Tuning the density of ZrHfS4 (P-3m1) by biaxial strain in the (0001) plane

The question is at which biaxial strain in the (0001) plane the density of ZrHfS4 (P-3m1) reaches 4.87 g/cm³, within 0.02 g/cm³. I answer it with PBE+D3(BJ) calculations in GPAW 26.7.0. My runs are limited to 0, +1.5, +3 and +4.5 %.

At 0 % the result is 5.09 g/cm³.
Status: the value is too high. From physics, stretching a crystal usually lowers its density. I therefore ran +1.5 % next, which returned 4.97 g/cm³.
A linear estimate from the last two points puts the target near +2.7 %. I ran the closest setting, +3 %, and got 4.86 g/cm³.
This value is acceptable, and I stopped the search.